### The density as a selection criterion for crystals that contain arsenic

The task is to find, among 13 crystals that contain arsenic, one with a density of 4.4 g/cm³ ± 0.1 g/cm³. Candidates are calculated one after another with PET-OMat-S+D3(BJ) in UPET 0.3.1. Known values of the mean atomic mass for the candidates are as follows.

| candidate | structure | mean atomic mass (u) |
|---|---|---|
| Na2La2AsCl5 | I4/mmm | 58 |
| AlIn3AsN3 | Pm | 61 |
| ZrTiCo2As2 | P-4m2 | 68 |
| MgSnAs2 | I-42d | 73 |
| AlGa4As4P | Cm | 64 |
| Ca3AsCl3 | Pm-3m | 43 |
| Al4Sb2AsP | Pm | 57 |
| Al2GaAsP2 | I-4m2 | 43 |
| Ga4In4Sb4As3P | P3m1 | 93 |
| Ga2In2Sb3As | Pm | 101 |
| Al5InAs6 | C222 | 58 |
| Ga2CdPbAs4 | I-42m | 95 |
| Ba4As2O | I4/mmm | 102 |

A guide for the search comes from earlier results for crystals that contain arsenic. Within this group, a higher mean atomic mass mostly goes with a higher density. Starting with Ba4As2O, the calculated density is 5.1 g/cm³. Since the value is too high, the next crystal should have a lower mean atomic mass. The choice is Ga4In4Sb4As3P, at 93 u, and it yields 5.4 g/cm³. With Ga4In4Sb4As3P the value moved away from the target, contrary to the rule of thumb. The mean atomic mass evidently does not decide everything, and the search goes on. Because the last result exceeds the target, MgSnAs2 is taken next for its lower mean atomic mass of 73 u. Its result is 4.4 g/cm³. This crystal is the one that was looked for, so the search ends here.